### Finding a crystal with a given density among crystals of space group I4_1/amd

The target is a density of 11.0 g/cm³, within 0.2 g/cm³. The candidates are 12 crystals of space group I4_1/amd. Each is calculated in turn with PBEsol in GPAW 26.7.0.

The following table shows the mean atomic mass for each candidate. These values are known in advance.

```json
[
  {"candidate": "NaBiS2", "mean atomic mass (u)": 74.0},
  {"candidate": "AlAg", "mean atomic mass (u)": 67.4},
  {"candidate": "TaBO4", "mean atomic mass (u)": 42.6},
  {"candidate": "NaBiTe2", "mean atomic mass (u)": 121.8},
  {"candidate": "Pb", "mean atomic mass (u)": 207.2},
  {"candidate": "BaAg2O2", "mean atomic mass (u)": 77.0},
  {"candidate": "NaReO4", "mean atomic mass (u)": 45.5},
  {"candidate": "WMo", "mean atomic mass (u)": 139.9},
  {"candidate": "SbO2", "mean atomic mass (u)": 51.3},
  {"candidate": "BiO2", "mean atomic mass (u)": 80.3},
  {"candidate": "In", "mean atomic mass (u)": 114.8},
  {"candidate": "NbAl", "mean atomic mass (u)": 59.9}
]
```

For crystals of space group I4_1/amd, mean atomic masses and densities mostly rise together in earlier results. So a higher mean atomic mass points to a higher density. The choice follows this rule.

The search begins with BaAg2O2. It gives 7.0 g/cm³.

The result lies below the target. So we move to a higher mean atomic mass. NaBiTe2, with 121.8 u, gives 6.4 g/cm³.

The value for NaBiTe2 moved further from the target. The tendency with mean atomic mass does not hold here. The search proceeds. As the last result is too low, Pb, with a higher mean atomic mass (207.2 u), was calculated next and gave 11.1 g/cm³.

This crystal meets the target of 11.0 g/cm³. The search stops here.